At what number of layers does the band gap of ZrS2 (CdI2 type) come to 1.099 eV, give or take 0.010 eV? This search answers the question with PBE+D3(BJ) calculations run in GPAW. Runs are available at 1, 2, 3 and 4 layers and at no other settings.

At 2 layers, the starting point, the calculation yields 1.000 eV.

This is too low. With a single run we cannot tell which direction to move, so a second run is made at 1 layer. It gives 1.093 eV. With this result inside the tolerance, we stop after two runs.